At which biaxial strain in the (0001) plane does the mean nearest-neighbour distance of Li2TaNbO6 (R3) come to 1.9405 Å, within 0.0010 Å? Calculations with LAK in VASP 6.6.1 answer this. Runs are available only at the following settings: 0, +0.8, +1.6 and +2.4 %.

The first run, at +0.8 %, gives 1.9428 Å. Stretching a crystal usually moves its atoms apart. With the value too high, this points to 0 % as the next setting. Result: 1.9365 Å. The results for the adjacent settings 0 % and +0.8 % enclose 1.9405 Å, yet each lies outside the tolerance. The closest result belongs to +0.8 % and amounts to 1.9428 Å. Joining the two results by a straight line gives an estimate of about +0.51 % for the target.